Search over biaxial strain in its plane for a prescribed maximum zone-centre phonon frequency without LO shift of VS2 (single layer)

The question is at which biaxial strain in its plane the maximum zone-centre phonon frequency without LO shift of VS2 (single layer) equals 404 cm⁻¹, to within 1 cm⁻¹. It is answered by PBE calculations carried out in SIESTA. Runs are available only at the following settings: 0, +1, +2 and +3 %.

At +1 %, the calculated value is 413 cm⁻¹. Since the value exceeds the target and a single point gives no slope, a run at 0 % follows. Result: 420 cm⁻¹. A straight line through the last two runs reaches the target at about +2.3 %. The nearest available setting is +2 %, which gives 405 cm⁻¹. The search is terminated: the tolerance is satisfied after three runs.